## The band gap of crystals that contain arsenic: a search for a target value

Among 12 crystals that contain arsenic, we look for a band gap of 1.261 eV. Anything within 0.050 eV will do. The band gap comes from PBE calculations in SIESTA, done for one candidate after another. The crystal structures were relaxed beforehand, with PBEsol. The mean atomic mass needs no new calculation. Here are the known values for all candidates.

```
candidate          mean atomic mass (u)
Al2Ga2As3P (Amm2)                  56.1
TaAs (wurtzite)                   127.9
CoAs2 (P2_1/c)                     69.6
Al7AsP6 (Cm)                       32.1
In2AsP (P3m1)                      83.9
In6SbAsP4 (Cm)                     84.1
CdCoSi2As2 (R3m)                   62.9
CsZr2As2 (I4/mmm)                  93.0
AlInAs2 (F-43m)                    72.9
K2HgAs (P6_3/mmc)                  88.4
Ga3In2As3P2 (Cm)                   72.6
SiPbAs2 (P3m1)                     96.3
```

For crystals that contain arsenic, past results show a trend. When the mean atomic mass is higher, the band gap is mostly smaller. We let this guide the search. Our first calculation is for Al7AsP6. It gives 1.461 eV. Above the target, so the next candidate should have a higher mean atomic mass. CdCoSi2As2, at 62.9 u, gives 0.000 eV. With the result below the target, the search moved to Al2Ga2As3P, whose mean atomic mass is lower at 56.1 u, and obtained 1.287 eV. We have found the crystal we were looking for. The search is over.